The aim is to find the share of S replaced by P at which YS (rock salt) has a lattice parameter a of 5.574 Å, to within 0.007 Å. Calculations were performed with SevenNet-0 using SevenNet. The search is restricted to the computed settings, namely 0, 25, 50, 75 and 100 %.

Starting at 50 %, the value obtained is 5.606 Å. This is above the target. Since one run does not show which direction to take, a second run is made at 0 %, giving 5.541 Å. On a straight line through the last two results, the target lies at approximately 25 %. At 25 %, the closest available setting, the value is 5.572 Å. The search therefore ends, having required three runs in total.